Which of 11 crystals of space group R-3m has a minimum direct gap of 0.98 eV, within 0.07 eV? We calculate the minimum direct gap for one candidate at a time with MS2 in VASP. The crystal structures were relaxed with PBE before these calculations. Each candidate's mean atomic mass is already known. It is listed below.

| candidate | mean atomic mass (u) |
|---|---|
| Mg4SiGe | 32.99 |
| LiAsO2 | 28.46 |
| Cs4HfSnI12 | 130.65 |
| Cs4ZrSnI12 | 125.80 |
| K3Au3Sb2 | 118.97 |
| LiBiO2 | 61.98 |
| Pb2SeS | 131.36 |
| LiSbO2 | 40.17 |
| LiPO2 | 17.48 |
| LaAuO2 | 91.97 |
| Na2BrCl | 40.33 |

The search relies on a rule for crystals of space group R-3m. From earlier results, those with a higher mean atomic mass mostly show a smaller minimum direct gap. We start with LiPO2. It gives 1.61 eV. This is too high. So a crystal with a higher mean atomic mass is next: Na2BrCl, with 40.33 u. It gives 4.86 eV. The result for Na2BrCl moved away from the target, against the rule of thumb. So mean atomic mass is not all that counts. The search goes on. Since that is too high, we pick Pb2SeS, whose mean atomic mass is higher at 131.36 u. Its result is 0.55 eV. Linear estimate: a mean atomic mass of about 122.28 u. Nearest remaining candidate: K3Au3Sb2 (118.97 u). Result: 1.18 eV. The last two results give a linear estimate: a mean atomic mass of about 122.90 u. Of the candidates left, Cs4ZrSnI12 is closest, at 125.80 u. It gives 1.00 eV. This crystal meets the target of 0.98 eV. The search ends here.